Using PBEsol in VASP, I searched for the pressure that brings the mean nearest-neighbour distance of TeSO6 (R-3) to 1.703 Å, within 0.001 Å. The available settings are 0, 1.5, 3 and 4.5 GPa. No runs are possible between or beyond these values.

I started at 4.5 GPa, which gave 1.695 Å. The value so far is too low. Since pressure usually brings the atoms closer together, I moved to 3 GPa, which gave 1.697 Å. Closer, but not yet there. Going further, to 0 GPa, gave 1.703 Å. Since this lies within the tolerance, no further runs were needed. The search took three runs in total.